The question considered here is which of 11 crystals with the cubic perovskite structure has an elastic constant C11 of 346.61 GPa, within 10.00 GPa. The elastic constant C11 is calculated for one candidate at a time with PET-MAD-S 1.6+D3(BJ) in UPET.

The mean nearest-neighbour distance of each candidate, known from earlier calculations, is listed in the table below.

```
candidate  mean nearest-neighbour distance (Å)
PbTiO3                                    2.12
BaTiO3                                    2.16
CsSnBr3                                   3.13
CaTiO3                                    2.08
SrTiO3                                    2.11
NaCdF3                                    2.34
CsSnI3                                    3.34
RbCaF3                                    2.40
SrZrO3                                    2.24
CsSnCl3                                   3.00
SrHfO3                                    2.22
```

The selection is guided by a trend found earlier for crystals with the cubic perovskite structure: those with a larger mean nearest-neighbour distance tend to have a lower elastic constant C11.

The first candidate is NaCdF3, for which the elastic constant C11 comes out as 143.60 GPa. Being too low, this result points to a crystal with a smaller mean nearest-neighbour distance. The choice falls on CaTiO3 (2.08 Å), which yields 373.82 GPa. Drawing a straight line through the last two points, one expects the target at a mean nearest-neighbour distance of roughly 2.11 Å. SrTiO3, with 2.11 Å, lies nearest to this and yields 341.71 GPa. The search thus ends with this crystal, whose value matches the target of 346.61 GPa within the tolerance.